Target: a density of 10.94 g/cm³ for WSiGe (Cm), within 0.01 g/cm³. Parameter: strain along [100] under uniaxial stress. Method: PBEsol in GPAW. Settings other than -1.2, 0, +1.2 and +2.4 % cannot be run.

At 0 %, the calculated value is 11.11 g/cm³. The last value is too high. Because stretching a crystal usually lowers its density, the search moves to +2.4 %. The result there is 10.94 g/cm³. This is within the tolerance, and the search ends.